The electron affinity of BaF2 (fluorite) should come to 0.98 eV (tolerance 0.01 eV). The thickness of a film with (111) faces is varied, and each setting is calculated with HSE06 in VASP 6.6.1. Structures used here were first relaxed at the PBE level. Calculations are limited to 3.6, 7.2, 10.9 and 14.5 Å.

Beginning with 3.6 Å, the value comes out at 1.25 eV. First run used the outermost setting, and the value was too high. That leaves settings on one side only. Next: 7.2 Å, which gives 1.04 eV. Not yet at the target, though the trend is right. At 10.9 Å the result is 1.02 eV. Right direction, too short a step. The next run at 14.5 Å gives 0.98 eV. Target reached, and the search ends after four runs.